The task is to find the uniaxial strain along z at which Na3Sb (P6_3/mmc) has an energy above the undeformed crystal of 1.0 meV/atom, to within 0.2 meV/atom. The calculations use PBEsol in the unnamed plane-wave code. The available settings are -3, -2.25, -1.5 and -0.75 %, and no others can be used for a run.

At -2.25 %, the starting point, the result is 2.3 meV/atom. So far the result is too high. We know that the energy rises as the crystal is deformed further, and this tells us which side to move to. The next setting is -1.5 %, and it gives 1.0 meV/atom. This is close enough to 1.0 meV/atom, so the search is complete after two runs.